Out of 9 crystals of space group P4/mmm that contain sulfur, one with a band gap of 2.3 eV is sought, within 0.1 eV. Each candidate is calculated in turn with r2SCAN+rVV10 in VASP.

For each candidate, the mean atomic mass is already available:

| candidate | mean atomic mass (u) |
|---|---|
| Mg2SO | 24 |
| Ba2SO | 81 |
| ScMnS2 | 41 |
| Pb2TeS | 144 |
| CdHgS2 | 94 |
| Ca2SO | 32 |
| Sr2SO | 56 |
| Cd2SO | 68 |
| SrMgS2 | 44 |

Among crystals of space group P4/mmm that contain sulfur, a higher mean atomic mass mostly goes with a smaller band gap, according to earlier results. The search uses this as a guide. The search starts with Ba2SO, which gives 1.9 eV. The result is below the target. A crystal with a lower mean atomic mass is next, Cd2SO at 68 u, and it gives 0.6 eV. This is against the rule of thumb: Cd2SO lies further from the target. Other factors besides the mean atomic mass matter. The search continues. Since the value is too low, Mg2SO is chosen next for its lower mean atomic mass, 24 u. It gives 4.0 eV. A straight line through the last two results puts the target at a mean atomic mass of about 46 u. Of the remaining candidates, SrMgS2 comes nearest, with 44 u, and gives 2.3 eV. This crystal meets the target, which ends the search after four runs.